**Which biaxial strain in the (110) plane gives the wanted strain normal to the plane for MgAg2SnSe4 (I-42m)**

This search looks for the biaxial strain in the (110) plane that gives MgAg2SnSe4 (I-42m) a strain normal to the plane of -1.54 %. The tolerance is 0.20 %. Each run uses r2SCAN in VASP. The search is limited to -1.5, -0.75, +0.75 and +1.5 %. Runs cannot be made at any other setting.

At +0.75 %, the first calculation gives -0.76 %.

So far the result is too high. Since a crystal that is stretched in a plane usually gets thinner across it, the search moves to +1.5 %. That run gives -1.47 %. The target is met. The search ends here, after two runs.